Calculations with RPBE in the unnamed plane-wave code are used to determine the volume per atom at which Lu (Pm-3m) has a pressure of -2.5 GPa, to within 0.2 GPa. No settings other than 33.529, 34.926, 36.323, 37.72 and 39.117 Å³ were considered in the runs.

The first run, at 36.323 Å³, gives -1.1 GPa. The current value is too high, and the physics offers a clear guide here: a smaller volume means a higher pressure. Following this, the search turns to 37.72 Å³, where the value is -1.9 GPa.

From a linear estimate based on the last two runs, the target should lie near 38.8 Å³. A run at the nearest available setting, 39.117 Å³, gives -2.6 GPa. This meets the target of -2.5 GPa within the tolerance, which concludes the search after three runs.